**Finding the pressure that gives ZrHfGa2P4F2 (Imm2) the wanted density**

The question for this entry: at which pressure does the density of ZrHfGa2P4F2 (Imm2) reach 6.0 g/cm³, within 0.1 g/cm³? We answer it with r2SCAN calculations in the unnamed code. The setup allows runs at 0, 2, 4, 6 and 8 GPa and at nothing in between.

Our first setting is 0 GPa. It gives 5.0 g/cm³.

Our last value was too low, and since pressure raises the density, we know where to look next. The run at 2 GPa gives 5.1 g/cm³.

Since the last step fell short, the next setting is 4 GPa, beyond it. It yields 5.2 g/cm³.

Going further in the same direction, we run at 8 GPa and obtain 6.0 g/cm³.

That is close enough to 6.0 g/cm³ to count, so the search ends after four runs.